Search over pressure for a target lattice parameter a of CaAl2 (cubic Laves)

To find out which pressure brought the lattice parameter a of CaAl2 (cubic Laves) to 7.869 Å (within 0.004 Å), I did a series of calculations in VASP 6.6.1 with PBEsol. Only the settings 0, 0.5, 1, 1.5 and 2 GPa were available for runs, so I could not check anything in between.

At 2 GPa, the first result was 7.861 Å. With the result too low, I used the fact that pressure usually shortens the lattice parameters to pick the side of the next step. 1.5 GPa gave 7.880 Å. I stopped once it was clear that no setting would work. 1.5 GPa and 2 GPa are neighbours, and their results enclosed 7.869 Å, but neither came within the tolerance. A straight line through the two results crosses the target at about 1.79 GPa. The closest actual result was 7.861 Å, for 2 GPa.